This search went through 12 crystals of space group P3m1 to find one with a longitudinal speed of sound of 4.991 km/s, within 0.060 km/s, with the longitudinal speed of sound obtained for each candidate in turn from GFN1-xTB calculations in tblite. Before the search, the mean atomic mass of every candidate was already known. The values are listed here.

| candidate | mean atomic mass (u) |
|---|---|
| Al6SbP5 | 36.5 |
| AlGaInAs3 | 72.7 |
| SiSn2 | 88.5 |
| AlGaIn2P4 | 56.3 |
| Si6GeSn5 | 69.6 |
| AlIn2AsP2 | 65.6 |
| Ga3InAsP3 | 61.5 |
| Ga2AsP | 61.3 |
| Al4As3P | 45.5 |
| Si3Ge3PbC | 65.2 |
| Si2Ge3C | 47.7 |
| Si5Sn3 | 62.1 |

Among crystals of space group P3m1, earlier results indicated that the longitudinal speed of sound was mostly lower where the mean atomic mass was higher. The search was guided by this. We started with Si2Ge3C, which gave 5.607 km/s. Because the last result was too high, Si5Sn3, with a higher mean atomic mass of 62.1 u, was calculated next and gave 5.011 km/s. This was the crystal in question, found after two runs.